Finding the pressure that gives SiC (P6_3mc) a chosen volume per atom

We look for the pressure that brings the volume per atom of SiC (P6_3mc) to 10.022 Å³ within 0.040 Å³, using MEAM in LAMMPS. The set of possible settings consists of 0, 5, 10 and 15 GPa and nothing in between.

At 0 GPa, the first calculation yields 10.351 Å³. The current result is too high. We use the fact that pressure lowers the volume per atom and choose 10 GPa as the next setting. This run gives 9.943 Å³. Between 0 GPa and 10 GPa the value crosses the target, so we pick 5 GPa. The result is 10.137 Å³. We find no setting that satisfies the tolerance. The target 10.022 Å³ falls between the results of the adjacent settings 5 GPa and 10 GPa. The nearer one is 10 GPa, at 9.943 Å³, and a straight line through both results crosses the target at about 8.0 GPa.